## Searching crystals that contain lithium for a desired density of states near the Fermi level

We searched 9 crystals that contain lithium for a density of states near the Fermi level of 0.20 states/eV per atom (within 0.01 states/eV per atom). The density of states near the Fermi level of each candidate was computed in turn with RPBE in Elk. We used structures that had previously been relaxed with PBEsol. Below, the candidates are listed together with their known mean atomic mass.

```
candidate,mean atomic mass (u)
LiAg (CsCl type),57.4
LiIn (CsCl type),60.9
LiGaAg2 (Heusler),73.1
LiInAg2 (Heusler),84.4
LiCd (CsCl type),59.7
LiLaZn4Ge4 (P4mm),69.8
LiNb (CsCl type),49.9
LiAlAg2 (Heusler),62.4
LiPd (CsCl type),56.7
```

We are guided by earlier results for crystals that contain lithium, in which a higher mean atomic mass mostly came with a lower density of states near the Fermi level. First in line is LiPd. Its density of states near the Fermi level is 0.32 states/eV per atom. This is too high, so we turn to a crystal with a higher mean atomic mass: LiLaZn4Ge4, whose mean atomic mass is 69.8 u. It gives 0.19 states/eV per atom. This is close enough to 0.20 states/eV per atom to satisfy the tolerance, and we take this crystal as the result.